Among 12 selenium vacancies, we look for one with a defect formation energy of 2.79 eV ± 0.09 eV. Candidates are calculated one by one with PBE+D3(BJ) in GPAW. Table: maximum shift of a host atom for each candidate, from earlier calculations.

| candidate | crystal structure | defect | max. shift of a host atom (Å) |
|---|---|---|---|
| Ga3In5Se5S3 | Cm | Se vacancy (site 4 of 5), cell of 31 atoms | 0.82 |
| GeSeS | P3m1 | Se vacancy (site 1 of 2), cell of 23 atoms | 0.09 |
| HfSeS | Cm | Se vacancy (site 3 of 3), cell of 26 atoms | 0.30 |
| Hf3Se2S4 | P3m1 | Se vacancy (site 1 of 2), cell of 35 atoms | 0.05 |
| W4Se7S | P3m1 | Se vacancy (site 3 of 7), cell of 35 atoms | 0.09 |
| W3MoSe7S | P3m1 | Se vacancy (site 7 of 7), cell of 35 atoms | 0.09 |
| WMoSe2S2 | P3m1 | Se vacancy (site 4 of 4), cell of 35 atoms | 0.04 |
| Ta3NbSe8 | P-6m2 | Se vacancy (site 4 of 4), cell of 35 atoms | 0.55 |
| TiSnSe4 | P-3m1 | Se vacancy (next to 3 Ti), cell of 23 atoms | 0.29 |
| WMoSe4 | P-6m2 | Se vacancy (next to 3 Mo), −1.6% biaxial strain in the (0001) plane, cell of 23 atoms | 0.06 |
| Nb2Se3S | P3m1 | Se vacancy (site 3 of 3), cell of 23 atoms | 0.44 |
| TiSn3Se8 | P-3m1 | Se vacancy (site 1 of 4), cell of 35 atoms | 0.62 |

Earlier results for selenium vacancies show that those with a larger maximum shift of a host atom mostly have a lower defect formation energy. This guides the choice. First candidate: the Se vacancy in TiSn3Se8, with 1.30 eV. To raise the result, the next crystal has a smaller maximum shift of a host atom: the Se vacancy in GeSeS, 0.09 Å, giving 0.82 eV. The Se vacancy in GeSeS moved the result away from the target, against the rule of thumb. So maximum shift of a host atom is not all that counts. The search continues. Since the value is too low, the next candidate has a smaller maximum shift of a host atom: the Se vacancy in WMoSe2S2, with 0.04 Å. Result: 2.86 eV. With this result the target 2.79 eV is met, and this crystal is the answer.